For GaN (wurtzite), the aim is to find the strain along [1-100] under uniaxial stress at which the density comes to 6.066 g/cm³, within 0.007 g/cm³, using SOGGA11 calculations in VASP. Within this work, runs are possible at -2.4, -1.2, 0, +1.2 and +2.4 % and at no other settings.

The first run, at 0 %, gives 6.102 g/cm³. It is known that stretching a crystal usually lowers its density. With the present value too high, the next run therefore uses +2.4 %, which yields 6.036 g/cm³. Linear estimation from the last two runs gives about +1.3 %. Of the available settings, +1.2 % lies nearest, and it yields 6.069 g/cm³. Since this result is close enough to the target of 6.066 g/cm³, the search ends.